**Finding one of the crystals of space group I4/m with the wanted elastic constant C11**

Which of 9 crystals of space group I4/m has an elastic constant C11 of 203.95 GPa, within 10.00 GPa? To answer this, we calculated the elastic constant C11 of the candidates one at a time, with SevenNet-l3i5 in SevenNet. The table below lists the volume per atom of the candidates, taken from calculations carried out earlier.

| candidate | volume per atom (Å³) |
|---|---|
| Hf5Se4 | 21.9 |
| Ta4C5 | 12.2 |
| Co2NiPt12 | 14.9 |
| Zr5Se4 | 22.8 |
| Mg4ZnO5 | 9.8 |
| Ba2HfPbO6 | 15.6 |
| Ti5Se4 | 18.5 |
| Hf4CrN5 | 11.4 |
| Ti4CrN5 | 9.5 |

For crystals of space group I4/m, previous results indicate that the elastic constant C11 tends to be lower where the volume per atom is larger, and the choice of the next candidate followed this trend.

The search opened with Hf5Se4, which gave 104.71 GPa.

That was lower than wanted, so the search continued with Ti5Se4, which has a smaller volume per atom at 18.5 Å³. Its result was 113.95 GPa.

As that fell short of the target, Ba2HfPbO6 followed, a crystal with a smaller volume per atom (15.6 Å³), and it gave 223.06 GPa.

No crystal matching the target of 203.95 GPa was found. According to the rule that steered the search and the values computed so far, the wanted crystal would have a volume per atom somewhere between 15.6 Å³ and 18.5 Å³, and the untried candidates all lie outside this window. The result closest to it was Ba2HfPbO6's, at 223.06 GPa, after three runs in all.